I looked for the pressure at which the volume per atom of InAu (Cmmm) comes to 20.659 Å³, within 0.070 Å³, using PBE in GPAW. We can only run the calculations at 0, 1.5, 3, 4.5 and 6 GPa.

Starting at 1.5 GPa gives 20.872 Å³.

The value so far is too high. Since pressure lowers the volume per atom, the next run was 3 GPa, which gave 20.504 Å³. Between the neighbouring settings 1.5 GPa and 3 GPa, the result crosses 20.659 Å³, but neither one is within the tolerance. So no available setting meets the target. The closest result is 20.504 Å³, from 3 GPa. Linear interpolation puts 20.659 Å³ at about 2.4 GPa.